We look for the biaxial strain in the (001) plane at which CaMgAsI (Pmm2) has a minimum optical phonon frequency of 37.03 cm⁻¹, within 0.60 cm⁻¹, and run PBEsol calculations in VASP to find it. We can run the calculations only at 0, +1, +2 and +3 %.

We begin with 0 %, which gives 32.53 cm⁻¹.

Our first run sits at an extreme setting, and its value comes out too low. Only settings on one side remain, so we try +1 % next, which gives 36.91 cm⁻¹.

With this result inside the tolerance, the search is complete.